Target: strain normal to the plane of BaTi2O5 (C2/m) equal to 2.33 %, within 0.40 %. The biaxial strain in the (001) plane needed is found from SevenNet-0 calculations in SevenNet. The available settings are limited to -3, -1.5, +1.5 and +3 %.

Starting at +3 %, a value of -3.71 % is found. Because a crystal that is stretched in a plane usually gets thinner across it, and the value obtained so far is too low, the search was moved to -1.5 %. This run gave 2.20 %. This meets the target of 2.33 % within the tolerance. No further runs were made.